## Finding the strain along [0001] under uniaxial stress that gives YSc3O6 (R3) a chosen volume per atom

The question is at which strain along [0001] under uniaxial stress the volume per atom of YSc3O6 (R3) reaches 12.780 Å³, within 0.010 Å³. Calculations with SevenNet-0+D3(BJ) in SevenNet are used to answer it. Runs can be carried out at 0, +0.8, +1.6 and +2.4 %, and at no other setting.

Starting at 0 %, the calculation returns 12.714 Å³.
Because stretching a crystal usually gives it more volume, the search can respond to a value that is too low in a definite way. It continues with +0.8 %. That run gives 12.784 Å³.
With this value the target is reached within the tolerance. The search is complete.
Interpolation between the calculated points gives about +0.754 % for a value of exactly 12.780 Å³.